# Finding the biaxial strain in the (0001) plane that gives Ga4Te3S (P3m1) a target mean nearest-neighbour distance

Which biaxial strain in the (0001) plane brings the mean nearest-neighbour distance of Ga4Te3S (P3m1) to 2.513 Å, within 0.001 Å? The answer is sought with PBE+D3(BJ) in GPAW 26.7.0. Calculations are available only at the following settings: -3, -2, -1 and 0 %.

We start at -1 % and obtain 2.520 Å.

The value so far is too high. Since stretching a crystal usually moves its atoms apart, the next run moves to -2 %, which gives 2.513 Å.

Here the result meets the tolerance, and the search ends.